Target film height for TaTeS (single layer): scan of biaxial strain in its plane

Which biaxial strain in its plane gives TaTeS (single layer) a film height of 3.246 Å within 0.020 Å? Runs with SevenNet-0 in SevenNet 0.13.0 answer this. Calculations can be run at 0, +1, +2 and +4 % and at no other settings.

At 0 % the value is 3.364 Å. +1 % is tried next, as the first run, made at the outermost setting, came out too high and left settings on one side only. Result: 3.321 Å. A straight line through the last two runs reaches the target at about +2.7 %. The nearest available setting, +2 %, gives 3.276 Å. Right direction, not far enough. Next +4 %: 3.190 Å. The target 3.246 Å lies between the results for +2 % and +4 %, yet both miss the tolerance. The nearest is +2 %, at 3.276 Å. Interpolating linearly gives roughly +2.7 %.